Task: find which of 11 films that contain silicon has an ionisation energy of 7.07 eV, within 0.10 eV. Ionisation energy calculated one candidate at a time with LAK in VASP. Relaxation was done separately, with PBEsol. From earlier calculations, band gap is already available for each candidate:

| candidate | crystal structure | film | band gap (eV) |
|---|---|---|---|
| Si5Sn(010) | Imm2 | 11.9 Å, H-capped | 1.12 |
| Si3Sn(11-20) | P3m1 | 6.0 Å, H-capped | 2.58 |
| SiO2(001) | rutile | 9.4 Å | 3.33 |
| ZrSiC2(11-20) | R3m | 9.9 Å | 1.02 |
| BeSiP2(11-20) | – | 11 Å, P at the surface | 0.55 |
| Si4PN3O2(110) | – | 9 Å, P at the surface | 2.44 |
| SiSn(110) | zinc blende | 8.5 Å, H-capped | 1.75 |
| Si2N2O(110) | – | 9 Å, N at the surface | 4.31 |
| Si3N4(0001) | P6_3/m | 4.4 Å | 1.74 |
| Si4SbN3O2(110) | – | 9 Å, Sb at the surface | 0.84 |
| Al2SiGeO7(010) | Cm | 11.8 Å | 3.67 |

Previous results for films that contain silicon: larger band gap, mostly higher ionisation energy. Used to order the candidates.

1. First candidate: Si3Sn(11-20). Ionisation energy: 5.35 eV.
2. Below target, so larger band gap next: Al2SiGeO7(010), band gap 3.67 eV, gives 7.53 eV.
3. From the last two results, linearly, target at band gap ≈ 3.44 eV. SiO2(001) comes closest with 3.33 eV and gives 7.09 eV.

SiO2(001): 7.09 eV. Meets 7.07 eV. Done after three runs.